At what biaxial strain in the (0001) plane does the mean nearest-neighbour distance of Sb (R-3m) come to 2.9340 Å, within 0.0030 Å? To answer this, we ran calculations with r2SCAN in VASP 6.6.1 at a sequence of settings. The calculations could only be carried out at -2.4, -1.2, 0, +1.2 and +2.4 %, so the answer has to be read from these settings.

At −1.2 %, the first calculation returned 2.9134 Å. Since stretching a crystal usually moves its atoms apart, and the value found so far was too low, the search shifted to +1.2 %, where the result was 2.9435 Å. The last two runs, joined by a straight line, point to about +0.4 %. At 0 %, the nearest setting we could use, the calculation gave 2.9280 Å. The settings 0 % and +1.2 % are neighbours, and the target of 2.9340 Å lies between their results, yet both miss it by more than the tolerance allows. The closest result came from 0 %, at 2.9280 Å, and a linear interpolation suggests the target would be reached at about +0.5 %.